Calculations in Quantum ESPRESSO with BLYP are used here. They should find the strain along a shortest lattice vector under uniaxial stress at which Sb2S3 (single layer) reaches an ionisation energy of 5.733 eV, within 0.003 eV. All structures come from an earlier relaxation with PBE. Each run must use one of the listed settings. These are -1.6, -0.8, 0, +0.8 and +1.6 %.

We start at 0 %. The result is 5.727 eV. Too low, then. With one run, the direction is not yet clear. We try +1.6 % next and get 5.742 eV. By a straight line through the last two points, the target lies at about +0.64 %. The run at +0.8 %, the nearest setting, gives 5.734 eV. That is close enough to 5.733 eV. The search stops after three runs.